## Search over share of Sn replaced by Ge for a target mean nearest-neighbour distance of Si5Sn3 (Pm)

It is to be determined at which share of Sn replaced by Ge the mean nearest-neighbour distance of Si5Sn3 (Pm) is 2.383 Å, with a tolerance of 0.004 Å. PBE calculations in VASP are used for this. The choice of setting is confined to 0, 33.3, 66.7 and 100 %, as runs cannot be performed anywhere else.

A first run was made at 0 %, giving 2.454 Å. As the value from the first run, made at the edge of the available settings, was too high, only settings on one side are left to be considered. The run with 33.3 % gives 2.424 Å. A straight line through the last two runs reaches the target at about 79 %. The nearest available setting, 66.7 %, was run next and gave 2.408 Å. The direction of the last step was correct, but it did not go far enough. At 100 %, further on, 2.384 Å was obtained. The value is accepted, since it falls within the tolerance of the target. The search ends after four runs.

The runs reported so far are collected in the following table, in the order in which they were made.

| share replaced (%) | mean nearest-neighbour distance (Å) |
|---|---|
| 0 | 2.454 |
| 33.3 | 2.424 |
| 66.7 | 2.408 |
| 100 | 2.384 |